For La2PdO4 (I4/mmm), we vary the pressure until the volume per atom matches 14.98 Å³ within 0.05 Å³. All runs use PBE in CP2K 2026.2. The available settings are limited to 0, 2, 4, 6 and 8 GPa.

The search begins at 0 GPa, which gives 15.31 Å³. We know that pressure lowers the volume per atom. As the present value is too high, the search continues with 4 GPa and obtains 14.84 Å³. A linear estimate from the last two runs places the target near 2.8 GPa. We run the closest available setting, 2 GPa, and obtain 15.07 Å³. None of the available settings gives a result within the tolerance. The results for the neighbours 2 GPa and 4 GPa enclose the target of 14.98 Å³, and 2 GPa lies nearest with 15.07 Å³. Interpolating linearly between them gives roughly 2.8 GPa for the target.

The table below lists all runs described above in the order in which we performed them.

```
pressure (GPa)  volume per atom (Å³)
0                              15.31
4                              14.84
2                              15.07
```